# Screening effective electron masses of crystals of space group I4/mmm

The aim is an effective electron mass of 0.34 mₑ, within 0.01 mₑ, among 10 crystals of space group I4/mmm. Each candidate gets its own r2SCAN calculation in VASP 6.6.1. The table below collects the band gap of each candidate, known from previous calculations.

\begin{tabular}{lr}
\hline
candidate & band gap (eV) \\
\hline
YSc2GaN4 & 0.91 \\
SiPb2O4 & 1.69 \\
Rb2K2Br2O & 1.31 \\
Ca4As2O & 1.58 \\
Li2GeN2 & 1.53 \\
Ca4Bi2O & 1.20 \\
Y7ScIn4N12 & 0.54 \\
CaLi2Ta2O7 & 2.63 \\
ZrPb2O4 & 2.24 \\
Ca4Sb2O & 1.27 \\
\hline
\end{tabular}

Among crystals of space group I4/mmm, a larger band gap has mostly gone with a larger effective electron mass in earlier results, so the choice is made with that in mind.

1. A first calculation on Rb2K2Br2O returns 0.40 mₑ.
2. Above target, so the next pick is YSc2GaN4, whose band gap, 0.91 eV, is smaller. Result: 0.34 mₑ.

This is the crystal we were looking for, so the search stops here.